The target is a volume per atom of 17.9 Å³, with a tolerance of 0.3 Å³, and the candidates are 11 crystals that contain niobium. Their volume per atom is calculated one by one with MACE-MPA-0 in MACE.

The mean atomic mass of every candidate is already known and is listed in the following table.

| candidate | mean atomic mass (u) |
|---|---|
| Nb2Se5 (Pbam) | 83 |
| NbO4 (P4/mcc) | 31 |
| Nb5W (P2/m) | 108 |
| Nb2GeO6 (R3) | 39 |
| Nb3Au4 (I4/mmm) | 152 |
| LuNbO4 (I4_1/amd) | 55 |
| TiNb4C2N3 (P-6m2) | 49 |
| Nb5N6 (P6_3/mcm) | 50 |
| Nb3AlN4 (Pm-3m) | 45 |
| Nb4C3 (R-3m) | 58 |
| Ti2NbAl5Co4 (Pm) | 47 |

For crystals that contain niobium, it is known from earlier results that the mean atomic mass and the volume per atom mostly rise together: those with a higher mean atomic mass tend to have a larger volume per atom. This served as a guide in choosing.

1. The search begins with Nb2GeO6, for which the calculation gives 14.1 Å³.
2. Since the result lies below the target, the next candidate should have a higher mean atomic mass. This is LuNbO4, with 55 u, and its calculation gives 14.4 Å³.
3. As this is below the target, the next candidate is Nb4C3, whose mean atomic mass of 58 u is higher. Its calculation yields 12.6 Å³.
4. The calculation for Nb4C3 departs from the expected trend and moves away from the target. This indicates that other factors besides the mean atomic mass play a part. The search continues with the remaining candidates. Since the result lies below the target, the next candidate should have a higher mean atomic mass. This is Nb5W, with 108 u, and its calculation gives 17.8 Å³.

With this result the search is complete: this crystal is the one that was looked for, and it took four runs to find it.